Setting the mean nearest-neighbour distance of Ba2ZrTiO6 (P4/mmm) through adjustment of the shear strain between [100] and [001]

For Ba2ZrTiO6 (P4/mmm), the shear strain between [100] and [001] is sought at which the mean nearest-neighbour distance equals 2.1891 Å within 0.0005 Å. The search uses PET-OMat-S as implemented in UPET 0.3.1. The set of permitted settings is limited to 0, +1.2, +2.4 and +3.6 %, and any run must use one of these.

The first run, at 0 %, gives 2.1994 Å.

The first run was made at one end of the range of settings, and its value came out too high. Only settings on one side of it therefore remain, so +2.4 % was run next, giving 2.1926 Å.

The last two points, joined by a straight line, meet the target at around +3.6 %. Taking the nearest available setting, +3.6 %, the result is 2.1893 Å.

That lies within tolerance of the target of 2.1891 Å, and the search stops after three runs.